The aim is to find the share of P replaced by N that gives InP (zinc blende) a longitudinal speed of sound of 5.5 km/s, to within 0.1 km/s. Runs with PET-MAD-S 1.6 in UPET 0.3.1 settle the question. Runs are available only at the following settings: 0, 25, 50, 75 and 100 %.

The first calculation is done at 75 % and comes out at 5.2 km/s. Too low so far. To find out which way to move, a second run is done at 25 %, with a result of 4.8 km/s. Wrong direction. Switching to the other side, the run at 100 % gives 5.5 km/s. The result lies within the tolerance, and the search is finished.